Calculations with TPSS in VASP were used to find the share of Ta replaced by V at which the lattice parameter c of Ta2NbN3 (P-62m) came to 5.837 Å, to within 0.010 Å. Runs were available for 0, 25, 50, 75 and 100 %, and only for these.

At 50 %, the starting point, the result was 5.751 Å. Since the result was too low and a single run gave no direction, a second run followed at 100 %. The result was 5.598 Å.

A linear estimate from the last two runs put the target at about 22 %. The run was made at 25 %, the closest setting available, and gave 5.835 Å. This lay close enough to 5.837 Å, and the search was ended after three runs.